For CdCl2 (R-3m), the number of layers was sought at which the electron affinity equals 4.391 eV, within 0.020 eV. The answer was obtained from LDA calculations in Quantum ESPRESSO. All structures used here had first been relaxed with r2SCAN+D3(BJ). Calculations are restricted to the settings 1, 2, 3 and 5 layers, and no others can be run.

The first run, at 5 layers, gave 4.797 eV. Since the first run already used an extreme setting and its value came out too high, the search could only continue in one direction. The next run was made at 2 layers, which gave 4.628 eV. The step brought the value closer, but not close enough, so 1 layer was tried next, further in the same direction. It gave 4.398 eV. This lies within the tolerance, and the search was stopped after three runs.